### Search over biaxial strain in the (0001) plane for a prescribed effective hole mass of SnS2 (CdI2 type)

Using VASP 6.6.1 with PBE+D3(BJ), we determined which biaxial strain in the (0001) plane brings the effective hole mass of SnS2 (CdI2 type) to 0.48 mₑ, allowing a deviation of 0.02 mₑ. Runs are available at -1, -0.5, 0 and +1 % and at no other settings.

Starting at 0 %, we obtain 0.68 mₑ. The value is too high. A further run at +1 % was needed to determine the direction of the trend, and gives 0.48 mₑ. This meets the target within the tolerance, and the search is therefore complete.